Choice of biaxial strain in its plane for a set work function of VSn2S6 (single layer)

This entry seeks the biaxial strain in its plane at which VSn2S6 (single layer) has a work function of 6.197 eV. A deviation of 0.006 eV is accepted. The runs use LDA in GPAW. Before these calculations, all structures were relaxed with PBEsol. Only the settings -1, 0, +1 and +2 % are available for runs.

At 0 % the result is 6.109 eV.

This is too low. One run does not show which way to go. A second run at −1 % gives 6.075 eV.

A linear estimate from the last two runs puts the target near +2.6 %. The run is made at +2 %, the closest setting. The result is 6.193 eV.

This is close enough to the target. No further runs are needed.